Target electron affinity: a search among films with (001) faces that contain oxygen

Which of 8 films with (001) faces that contain oxygen has an electron affinity of 3.706 eV, within 0.080 eV? The electron affinity is calculated for one candidate at a time, with RPBE in VASP. Relaxation of the structures preceded these runs and used PBE. Earlier calculations give the band gap for every candidate. These values are listed here.

| candidate | crystal structure | film | band gap (eV) |
|---|---|---|---|
| SrMgO2(001) | Pnma | 17.1 Å | 2.8 |
| HfTiO4(001) | P2/c | 10.3 Å | 2.2 |
| SiGeO4(001) | P2/c | 7.0 Å | 2.8 |
| KClO4(001) | – | 7 Å, O at the surface | 5.5 |
| KSeClO3(001) | – | 7 Å, Se at the surface | 1.1 |
| SrMoO4(001) | I4_1/a | 12.2 Å | 3.7 |
| BiAsO4(001) | I4_1/a | 8.9 Å | 2.6 |
| KSClO3(001) | – | 7 Å, S at the surface | 2.2 |

Known trend for films with (001) faces that contain oxygen: as band gap rises, electron affinity mostly falls. The choice of candidates follows this.

The search starts with KSeClO3(001), which gives 4.516 eV. The result is above the target. HfTiO4(001) has a larger band gap (2.2 eV) and is tried next. It gives 3.688 eV. This is the crystal the search was for. The search ends.